Share of Si replaced by As required for a given density of states near the Fermi level of WSi2 (I4/mmm)

At what share of Si replaced by As does WSi2 (I4/mmm) have a density of states near the Fermi level of 0.134 states/eV per atom, within 0.007 states/eV per atom? Calculations with PBE in VASP answer this. Of all possible settings, only 0, 5.56, 10 and 25 % are covered by calculations.

A first calculation at 5.56 % returns 0.174 states/eV per atom. The result exceeds the target. To find the direction, a second run follows at 10 % and yields 0.206 states/eV per atom. On a straight line through the previous two results the target falls at about 0.0 %. Running at 0 %, the nearest setting, gives 0.137 states/eV per atom. Here the result is close enough to 0.134 states/eV per atom to fall within the tolerance, which ends the search.